## Search among crystals that contain nitrogen for a chosen band gap

The aim is to find, among 12 crystals that contain nitrogen, a crystal whose band gap is 0.71 eV to within 0.10 eV. The band gap was computed with RPBE in GPAW, one candidate at a time. The geometries entering these calculations come from a prior relaxation with PBEsol. We list below the mean atomic mass of all candidates, which is known beforehand.

| candidate | mean atomic mass (u) |
|---|---|
| Si5GeN8 (I-4) | 23.2 |
| InAlN2 (P4/mmm) | 42.5 |
| Ga2InN3 (P2_1/m) | 49.4 |
| Mg4SiGeSn2N8 (P1) | 34.2 |
| ScAlN2 (C2/m) | 25.0 |
| Sr2TiI2N2 (I4/mmm) | 72.1 |
| Ge2SnN4 (Imma) | 45.7 |
| CsCSN (Pnma) | 47.7 |
| Ti3Si3N8 (R3) | 24.3 |
| HfGeN2 (P4/mmm) | 69.8 |
| Ga2InN3 (P3m1) | 49.4 |
| GaBSbN (R3m) | 54.1 |

Earlier results for crystals that contain nitrogen show that those with a higher mean atomic mass mostly have a smaller band gap. We use this to guide the choice of candidates.

Starting with Ti3Si3N8, we obtain a band gap of 1.74 eV. Since the result is too high, we moved to a higher mean atomic mass and calculated InAlN2 (42.5 u), obtaining 1.32 eV. A linear estimate from the last two results places the target near a mean atomic mass of 68.9 u. The closest remaining candidate is HfGeN2, at 69.8 u, which gives 0.00 eV. A straight line through the last two results puts the target at a mean atomic mass of about 55.1 u. Of the candidates left, GaBSbN comes nearest (54.1 u), and it gives 0.00 eV. The value lies below the target. A crystal with a lower mean atomic mass is therefore next: Ge2SnN4, whose mean atomic mass is 45.7 u. It gives 0.78 eV. This crystal is the one we were looking for, and the search ends here.